Search for the pressure that yields a target lattice parameter c in Ga3InSe2S2 (P3m1)

The pressure at which the lattice parameter c of Ga3InSe2S2 (P3m1) reaches 15.25 Å, within 0.05 Å, is determined from PBE+D3(BJ) calculations performed with the unnamed plane-wave code. No settings other than 0, 1.5, 3 and 6 GPa were available for the calculations.

The search is started at 0 GPa, where 15.91 Å is obtained.

3 GPa was tried next, because the value so far was too high and pressure usually shortens the lattice parameters. It gave 15.28 Å.

The tolerance is therefore satisfied, and the search was completed after two runs.